At what strain along [0001] under uniaxial stress does the uniaxial stress of TiSiC2 (P6_3mc) come to -2.4 GPa, to within 0.3 GPa? I looked for it with PBEsol, run in GPAW. I can only run it at -1.6, -0.8, +0.8 and +1.6 %.

Starting at -0.8 %, I got -1.3 GPa. The current value is too high. The relevant fact here is that more stretching needs more tensile stress. Following it, the next setting is -1.6 %. That run gives -2.5 GPa. That result meets the target within the tolerance. No further runs are needed.